Aim of this experiment: find the thickness of a film with (10-10) faces that brings the minimum direct gap of GaCuO2 (P6_3/mmc) to 1.31 eV (tolerance 0.01 eV). Method: LDA, as implemented in the unnamed plane-wave code. For this question, only the settings 5.1, 7.6, 10.2 and 12.7 Å are open to us in the runs.

We begin with 7.6 Å, which yields 1.41 eV. That is too high. With one run we cannot tell which way to go, so a second run is made at 12.7 Å. It gives 1.31 eV. That is close enough to the target, and no further run is needed.